At which biaxial strain in the (001) plane does the in-plane stress of Ga2InSb3 (Imm2) reach -1.566 GPa, within 0.100 GPa? I ran PBEsol calculations in VASP to find out. The runs are limited to the following settings: -2, -1, +1 and +2 %.

Run 1 at +2 % comes out at 1.341 GPa.

The value so far is too high. Since more stretching needs more tensile stress, the next run goes to -1 %, which gives -0.770 GPa.

A straight line through the last two runs reaches the target at about -2.1 %. The nearest available setting is -2 %, which gives -1.596 GPa.

That meets the target of -1.566 GPa within the tolerance. The search is finished.

The table below lists every run so far, oldest first.

```
strain (%)  in-plane stress (GPa)
2                           1.341
-1                         -0.770
-2                         -1.596
```